# Finding the share of Al replaced by In that gives AlP (zinc blende) the Young's modulus we want

Suppose we want the Young's modulus of AlP (zinc blende) to be 84 GPa, give or take 2 GPa. What share of Al replaced by In is needed? Calculations with PBEsol, using GPAW 26.7.0, will tell us. We are limited to a fixed set of settings here, namely 0, 25, 50, 75 and 100 %, so no other values can be chosen.

A first run at 75 % returns 91 GPa. Too high, then. One run alone does not show the direction, so we also run at 50 %, which gives 98 GPa.

The last two runs define a straight line, which crosses the target near 100 %. The closest setting on offer is 100 %. It gives 85 GPa. The result is close enough to the target value of 84 GPa, so no further runs are needed.

To sum up, the following table gathers the runs described so far, listed in the order in which they were done.

| share replaced (%) | Young's modulus (GPa) |
|---|---|
| 75 | 91 |
| 50 | 98 |
| 100 | 85 |